At which pressure does Ir (fcc) have a density of 22.95 g/cm³? A deviation of up to 0.08 g/cm³ is accepted. The search uses r2SCAN calculations run in the unnamed code. Runs are possible only at the following settings: -1, 0, 2.1, 9, 15 and 30 GPa.

Run 1: 0 GPa. Result: 22.47 g/cm³. Status: the value is too low. Known relation: pressure raises the density. Next setting: 9 GPa. Result: 22.98 g/cm³. This value is within the tolerance around the target of 22.95 g/cm³. The search is complete after two runs. By interpolation, the setting for exactly 22.95 g/cm³ is about 8.47 GPa.